## How the biaxial strain in the (0001) plane can be chosen to give Sb2TeSe2 (R-3m) a set volume per atom

For Sb2TeSe2 (R-3m), we look for the biaxial strain in the (0001) plane that brings the volume per atom to 27.84 Å³, allowing a deviation of 0.05 Å³, and we do so by running PBE+D3(BJ) calculations in CP2K 2026.2. The only settings at which we can run the calculation are -2, -1, 0, +1 and +2 %.

Our first run is made at -2 % and returns 27.61 Å³. We know that stretching a crystal usually gives it more volume. With the current value too low, this points us toward 0 %, and the run there gives 28.13 Å³. The straight line through the two most recent runs crosses the target at about -1.1 %. Taking the closest available setting, -1 %, we find 27.87 Å³. Since this is within the tolerance of the target, the search ends at this point.